In this section, the share of Li replaced by Na was sought at which the formation energy of Li3TaSe3S (R3m) reached -1.2287 eV/atom to within 0.0020 eV/atom. The runs were made with r2SCAN in the unnamed plane-wave code. Only the settings 0, 33.3, 66.7 and 100 % were open to calculation.

Starting at 33.3 %, the calculation gave -1.2148 eV/atom. As the result lay above the target and the direction was not yet known, a second run was made at 0 %. This gave -1.2282 eV/atom. Since the value was within the tolerance, the search concluded, having required two runs in all.